The task is to set the thickness of a film with (10-10) faces so that the band gap of CdS (wurtzite) is 1.42 eV, give or take 0.02 eV. We use PBE calculations in GPAW 26.7.0. Only the following settings are possible for the runs: 7.3, 10.9, 14.5 and 18.2 Å.

At 7.3 Å, the first run gives 1.59 eV. The search started at one end of the range, and the result was too high. That leaves only the settings on one side. I chose 10.9 Å for the next run. The result was 1.43 eV. This is within the tolerance, and the search is finished.